**Finding the biaxial strain in the (0001) plane at which MoN (P6_3/mmc) has the desired in-plane stress**

For MoN (P6_3/mmc), the biaxial strain in the (0001) plane is sought at which the in-plane stress equals -8.184 GPa to within 2.000 GPa. The calculations use PBEsol in VASP. Runs may be made at -2, -1, +1 and +2 %. No other settings are possible.

Starting at +2 %, the result is 13.729 GPa. The value obtained is too high. Physically, more stretching needs more tensile stress. The search accordingly proceeds to +1 %, with a result of 7.310 GPa. By a linear estimate from the last two runs, the target lies near -1.4 %. The closest available setting, -1 %, gives -7.967 GPa. This value meets the tolerance, and no further runs are needed.